We want the biaxial strain in the (100) plane at which TiIr2WO8 (Cmm2) has a mean nearest-neighbour distance of 1.9147 Å, give or take 0.0006 Å. I used LDA in SIESTA to find it. The runs are limited to -1, -0.5, 0, +0.5 and +1 %.

I started at 0 %. That gives 1.9131 Å. The current value is too low. The relevant fact here is that stretching a crystal usually moves its atoms apart. Following it, the next setting is +0.5 %. That run gives 1.9162 Å. Between the neighbouring settings 0 % and +0.5 %, the result passes through 1.9147 Å. Neither of them lands within the tolerance, though. +0.5 % comes closest, with 1.9162 Å. If the result changed linearly between them, the target would sit at roughly +0.26 %.